My aim in this section is to find the pressure at which AlNi3 (Fm-3m) attains a density of 7.58 g/cm³, to within 0.02 g/cm³. The calculations were done with LAK, using VASP 6.6.1. The available data are limited to the settings 0, 3, 6 and 12 GPa.

At 0 GPa, the starting point, the result is 7.35 g/cm³. It is known that pressure raises the density. With the current value too low, this points me towards 3 GPa, where the result is 7.47 g/cm³.

Drawing a straight line through the two most recent points, I expect the target at about 5.8 GPa. The nearest setting I can use is 6 GPa, giving 7.58 g/cm³. This meets the target of 7.58 g/cm³ within the tolerance, which concludes the search.

For reference, I collect every run from this section in the following table, in the order in which they were carried out.

```
pressure (GPa)	density (g/cm³)
0	7.35
3	7.47
6	7.58
```